# Dependence of the mean nearest-neighbour distance of Mg3Zn2O5 (C2/m) on the thickness of a film with (100) faces

The aim here is to find the thickness of a film with (100) faces that gives Mg3Zn2O5 (C2/m) a mean nearest-neighbour distance of 1.99 Å within 0.01 Å. All calculations were done with PBE in VASP 6.6.1. Only 4.4, 8.7, 13.1 and 17.5 Å can be used as settings.

The first run, at 17.5 Å, gives 2.06 Å. First run: an extreme setting, and the value is too high. There is nothing further out in that direction, so the search moves the other way. 13.1 Å gives 2.03 Å. That moved the result toward the target without reaching it, so the next run was further along, at 8.7 Å. It yields 2.00 Å. This is within the tolerance of the target, so I stopped the search here.